Using HSE06@PBE in GPAW 26.7.0, we searched for the number of layers at which MoS2 (P6_3/mmc) has a band gap of 1.391 eV, within 0.050 eV. Structural relaxation had been done with PBE+D3(BJ) before these calculations. Only 1, 2, 3 and 5 layers are available as settings for the runs.

Starting at 2 layers, we obtain 1.770 eV.

The value is too high, and one run does not show which way to go. A run at 5 layers gives 1.372 eV.

This lies within the tolerance, which ends the search after two runs.